For TiAlMoC (P-3m1), the pressure is to be found at which the lattice parameter a equals 3.037 Å within 0.002 Å. To this end, a series of calculations is performed in UPET 0.3.1 with PET-OMat-S. Runs were possible at 0, 2, 4 and 6 GPa only, and the discussion below is confined to these settings.

A first run is made at 0 GPa, yielding 3.051 Å. At 4 GPa, the calculation gives 3.025 Å. This setting was selected because the preceding value was too high and because pressure usually shortens the lattice parameters. A linear estimate based on the last two runs places the target near 2.2 GPa. The closest setting that can be used is 2 GPa, and there the result is 3.038 Å. The deviation from the target is within the tolerance. The search is accordingly complete after three runs.

In summary, the complete sequence of runs is set out in the following table.

| pressure (GPa) | a (Å) |
|---|---|
| 0 | 3.051 |
| 4 | 3.025 |
| 2 | 3.038 |